Our goal is a band gap of 1.0 eV, within 0.2 eV, among 12 crystals that contain beryllium. We run HSE06 in VASP 6.6.1 on one candidate at a time. Before running these calculations, we relaxed all structures with r2SCAN. The table below lists the mean atomic mass of each candidate, which is already known.

```
candidate   structure  mean atomic mass (u)
ZnBePb2As4         P1                  98.6
BeCdSeS          Pmm2                  58.1
ZnBePb2As4        I-4                  98.6
ZnBeS2          I-42d                  34.6
MgBeSe2         P-4m2                  47.8
BeSnSb2         I-42d                  92.8
ZnBeTe2          P3m1                  82.4
BeGeN2          I-42d                  27.4
BeCdSe2         P-4m2                  69.8
BeSe         wurtzite                  44.0
ZnBeTe2         P-4m2                  82.4
BeTe        NiAs type                  68.3
```

Within crystals that contain beryllium, earlier results link the two properties. Crystals with a higher mean atomic mass mostly have a smaller band gap, and we pick the next candidate with this in mind.

First we calculate BeTe and get 0.0 eV. The value is below the target, so we go to a lower mean atomic mass. MgBeSe2, with 47.8 u, gives 3.7 eV. From a straight line through the last two results, the target should sit at a mean atomic mass of about 62.8 u. BeCdSeS, with 58.1 u, is the nearest remaining candidate and gives 2.5 eV. After three runs, the search ends without a match. Going by the results so far and the rule we used to choose candidates, the crystal we want should have a mean atomic mass between 58.1 u and 68.3 u, but none of the untried candidates falls in that range. The closest result was the one for BeTe, at 0.0 eV.